A mean nearest-neighbour distance of 2.66 Å, within 0.01 Å, is targeted for GeS (rock salt) by varying the pressure. All runs were made in GPAW 26.7.0 with r2SCAN. Apart from 0, 2.5, 5 and 7.5 GPa, no settings are accessible to the runs.

A first calculation was made at 7.5 GPa, giving 2.61 Å.

The value so far is too low. Since pressure usually brings the atoms closer together, the next run uses 5 GPa, which gives 2.63 Å.

The change was in the right direction but too small, so the next run was made further on, at 2.5 GPa. This gives 2.66 Å.

The target of 2.66 Å is thus met within tolerance, and the search stops here.